This search targets a lattice parameter c of 5.2004 Å, within 0.0020 Å, for HfO2 (P4_2/nmc), varying the share of Hf replaced by Zr. All runs use r2SCAN in VASP 6.6.1. Runs can be performed at 0, 25, 50 and 75 %, and at no other setting.

Starting at 75 %, the calculation returns 5.2139 Å.

The first run used the extreme setting at one end of the available range, and its value was already too high. Only settings on one side of it could therefore bring the value down, and the next run used 50 %, which gave 5.2012 Å. This is within the tolerance, and the search was stopped after two runs.